Search for BaPb3 (R-3m): at what shear strain between [0001] and [11-20] is the mean nearest-neighbour distance equal to 3.4185 Å, within 0.0006 Å? Each run is a PBE calculation in VASP 6.6.1. Runs are available only at 0, +0.75, +1.5 and +2.25 %.

The search starts at +2.25 %. The result is 3.4154 Å. The first run sat at an extreme setting and came out too low. That leaves settings on one side only. +1.5 % is next. It gives 3.4188 Å. This meets the target of 3.4185 Å. No further runs. For exactly 3.4185 Å, interpolation between runs gives about +1.566 %.